Target: a volume per atom of 13.39 Å³, within 0.20 Å³. The candidates are 8 crystals of space group P4/mmm that contain silver. Their volume per atom is calculated one by one with MACE-MPA-0 in MACE.

The table below gives the known mean atomic mass of each candidate.

| candidate | mean atomic mass (u) |
|---|---|
| TiCo2Ag | 68.40 |
| Ag6AuPd | 118.83 |
| Ti2AlAgO6 | 32.66 |
| Zr2AlAgO6 | 41.33 |
| AgRh3 | 104.15 |
| InAgPt2 | 153.21 |
| In5Ag | 113.66 |
| Hf2AlAgO6 | 58.78 |

Earlier results for crystals of space group P4/mmm that contain silver show a trend. Those with a higher mean atomic mass mostly have a larger volume per atom. This guides the choice. The rule applies only to crystals of space group P4/mmm that contain silver.

The opening candidate is AgRh3, with a result of 15.04 Å³.

Too high. The next pick is TiCo2Ag, whose mean atomic mass is lower, at 68.40 u. The result is 13.29 Å³.

The match is found. The search ends here, after two runs.